Out of 11 crystals that contain tantalum we seek one whose formation energy is -1.08 eV/atom to within 0.10 eV/atom, computing the formation energy for one candidate at a time with LDA in Quantum ESPRESSO.

The mean nearest-neighbour distance of each candidate is known from earlier calculations and is listed in the table below.

| candidate | mean nearest-neighbour distance (Å) |
|---|---|
| TiTaCu2 (Pmmm) | 2.6352 |
| Ta3AlRu2 (P4/mmm) | 2.7136 |
| Ba2TaBiO6 (Fm-3m) | 2.2015 |
| TaCrWC (P3m1) | 2.2510 |
| HfTaC2 (R-3m) | 2.2310 |
| TiTaC2 (R-3m) | 2.1649 |
| TaVO5 (Pm) | 1.8103 |
| HfTa2N3 (P-6) | 2.0746 |
| YTaSe4 (P2/c) | 2.5482 |
| TaWMo (Fmm2) | 2.6964 |
| Ta2N (R-3m) | 2.1589 |

Earlier results for crystals that contain tantalum show that those with a larger mean nearest-neighbour distance mostly have a higher formation energy. This guides the choice of the next candidate. Candidate 1 is TiTaC2, giving -0.87 eV/atom. The value is too high. We move to a smaller mean nearest-neighbour distance and take HfTa2N3 (2.0746 Å), which gives -1.73 eV/atom. The straight line through the two latest results reaches the target at a mean nearest-neighbour distance near 2.1428 Å, so Ta2N, at 2.1589 Å the nearest remaining choice, is calculated next. It gives -1.01 eV/atom. This crystal is the one that was looked for, so the search ends here.